# Biaxial strain in the (0001) plane as a means of adjusting the band gap of ZrHf2Se6 (P-3m1)

We sought the biaxial strain in the (0001) plane at which the band gap of ZrHf2Se6 (P-3m1) reaches 0.19 eV, within 0.01 eV, using PBE+D3(BJ) calculations in GPAW 26.7.0. Only the settings -2.4, 0, +1.2 and +2.4 % can be computed.

The first run, at 0 %, gave 0.15 eV. The value was too low, but one run cannot show the direction. We therefore ran a second calculation at +2.4 % and obtained 0.23 eV. From the last two runs, a linear estimate puts the target at about +1.2 %. The run at the nearest setting, +1.2 %, yielded 0.19 eV. This lies within the tolerance of the target value. No further runs are needed.

The table that follows reports each run in the order of calculation.

| strain (%) | band gap (eV) |
|---|---|
| 0 | 0.15 |
| 2.4 | 0.23 |
| 1.2 | 0.19 |